This entry follows a search through 11 crystals that contain tellurium for a minimum direct gap of 1.09 eV, within 0.08 eV. Each candidate is calculated in turn with PBE+D3, using SIESTA 5.4.2. Here is the mean atomic mass of every candidate, known beforehand:

| candidate | structure | mean atomic mass (u) |
|---|---|---|
| Mg5Te4Se | R3m | 71 |
| BeTe | wurtzite | 68 |
| Cd2HgTe3 | P3m1 | 135 |
| ZnCdTe2 | Pmn2_1 | 108 |
| Al8Te3Se3S2 | Pm | 56 |
| Zn6TeSeS4 | R3 | 61 |
| InTe | P6_3/mmc | 121 |
| NaPTeSe | P3m1 | 65 |
| Sb2TeSeS | R3m | 96 |
| MgZn2CdTe4 | P-4m2 | 97 |
| BiSb3Te2Se4 | Pm | 115 |

Since earlier results for crystals that contain tellurium show a higher mean atomic mass mostly going with a smaller minimum direct gap, the search follows that pattern when choosing candidates.

Starting with Cd2HgTe3, we get 0.20 eV. The result is below the target, so the next candidate should have a lower mean atomic mass. ZnCdTe2, with 108 u, comes out at 1.08 eV. So this is the crystal we were looking for.